A search among crystals of two elements for a chosen density

Which of 14 crystals of two elements has a density of 3.54 g/cm³, within 0.30 g/cm³? To find out, I calculated the density of the candidates one at a time with RPBE in VASP.

The mean atomic mass is already known for every candidate and is listed below:

| candidate | structure | mean atomic mass (u) |
|---|---|---|
| TiAl | WC type | 37.42 |
| LiF | rock salt | 12.97 |
| GaGe | zinc blende | 71.18 |
| InHg | rock salt | 157.70 |
| MgO2 | Pa-3 | 18.77 |
| SrCl2 | fluorite | 52.84 |
| YSi2 | P6/mmm | 48.36 |
| CaB4 | I4/mmm | 16.66 |
| Fe3Cl | Fm-3m | 50.75 |
| InTe | rock salt | 121.21 |
| Ta3Sb | Pm-3n | 166.15 |
| AlP | zinc blende | 28.98 |
| TaP | I4_1md | 105.96 |
| ScSi2 | P6/mmm | 33.71 |

To choose the next candidate, I relied on earlier results for crystals of two elements: those with a higher mean atomic mass mostly show a higher density.

The first calculation, for InHg, gave 8.37 g/cm³.

This value is too high. A lower mean atomic mass was called for, so I chose TaP, at 105.96 u, which gave 10.92 g/cm³.

The value for TaP departed from the target rather than approaching it. The mean atomic mass therefore cannot be all that matters, but the search continued. As the value was too high, I moved to LiF, whose mean atomic mass of 12.97 u is lower. It gave 2.44 g/cm³.

On a straight line through the two latest results, the target corresponds to a mean atomic mass of about 25.03 u. Among the remaining crystals, AlP is closest at 28.98 u. It gave 2.27 g/cm³.

The result for AlP moved away from the target, against the rule of thumb, so the mean atomic mass is evidently not all that counts. I continued the search nonetheless. To bring the value up, the next crystal needed a higher mean atomic mass. I took YSi2, with 48.36 u, and the result was 4.09 g/cm³.

The last two results, taken on a straight line, point to a mean atomic mass of about 42.50 u. With 37.42 u, TiAl comes nearest of the remaining candidates, and its result was 3.64 g/cm³.

The search can stop here, as this crystal matches the target value, 3.54 g/cm³.